The biaxial strain in the (0001) plane is sought at which GeBiSbTe4 (R3m) has an in-plane stress of -1.50 GPa (tolerance 0.10 GPa). Runs are done with rev-vdW-DF2 in Quantum ESPRESSO. Runs can only be made at the following settings: -2, -1, +1 and +2 %.

The initial calculation is made at -1 % and returns -0.72 GPa.
The result so far is too high, and more stretching needs more tensile stress. On that basis the search continues with -2 %, which returns -1.46 GPa.
The search ends here, since the result is close enough to the target. Total: two runs.